## Search over strain along [010] under uniaxial stress for a target density in NbMoAs4 (Cm)

The strain along [010] under uniaxial stress is sought at which NbMoAs4 (Cm) has a density of 7.504 g/cm³ (tolerance 0.007 g/cm³). Runs are done with PBE in VASP 6.6.1. Calculations are restricted to the settings -1.2, 0, +1.2 and +2.4 %.

The first run, at 0 %, gives 7.592 g/cm³. The result so far is too high, and stretching a crystal usually lowers its density. On that basis the search continues with +1.2 %, which returns 7.546 g/cm³. A straight line through the two latest points meets the target near +2.3 %, so +2.4 % is chosen. Result: 7.504 g/cm³. The search ends here, since the result is close enough to the target. Total: three runs.